**Finding the pressure that gives Ge (P6_3/mmc) a target maximum zone-centre phonon frequency without LO shift**

To find the pressure at which Ge (P6_3/mmc) has a maximum zone-centre phonon frequency without LO shift of 337.82 cm⁻¹ (within 1.00 cm⁻¹), I ran a series of Tersoff calculations in LAMMPS. Please keep in mind that only 0, 1.5, 3 and 4.5 GPa can be computed. Intermediate settings are not accessible.

At 4.5 GPa, the calculation gives 352.93 cm⁻¹. An extreme setting was used first, and the value it produced is too high. The remaining options are all on one side, so the next run is at 1.5 GPa, with the result 338.13 cm⁻¹. That is close enough to the target of 337.82 cm⁻¹, and the search concludes after two runs.